### Locating a target formation energy among crystals that contain lithium

The search is for a crystal among 16 crystals that contain lithium whose formation energy is -2.51 eV/atom, within 0.08 eV/atom. Candidates are calculated one at a time with HSE06 in VASP 6.6.1.

Previous calculations provide the mean nearest-neighbour distance for all candidates.

```
candidate              mean nearest-neighbour distance (Å)
KLiHgTe2 (I-4m2)                                     3.055
Li2SnTe3 (Imm2)                                      2.731
Li2AlGaTe4 (Pc)                                      2.657
Li8ZrSnO8 (Amm2)                                     1.947
Li2SnTe3 (Cc)                                        2.732
LiMgSb (half-Heusler)                                2.736
Rb2Li2Br2O (I4/mmm)                                  2.606
Li4BrN (R-3m)                                        2.098
KLiZnTe2 (I-4m2)                                     2.935
LiInSe2 (R-3m)                                       2.767
KLiCdTe2 (I-4m2)                                     3.052
Li6PClO5 (F-43m)                                     1.846
Li2GeTe3 (Imm2)                                      2.616
Li3PO4 (I-42m)                                       1.699
LiTaO3 (R3c)                                         1.938
Li2CdSnS4 (I-42m)                                    2.427
```

Earlier results for crystals that contain lithium show that those with a larger mean nearest-neighbour distance mostly have a higher formation energy. This relation guides the choice among the candidates. The first candidate is LiInSe2, whose formation energy comes out as -0.93 eV/atom. Too high a result calls for a smaller mean nearest-neighbour distance. The choice falls on Li6PClO5, whose mean nearest-neighbour distance is 1.846 Å, and it gives -2.31 eV/atom. A straight line through the last two results suggests a mean nearest-neighbour distance near 1.713 Å. Li3PO4, at 1.699 Å, is the nearest remaining candidate and yields -2.54 eV/atom. The value matches -2.51 eV/atom within the tolerance, so this is the crystal sought.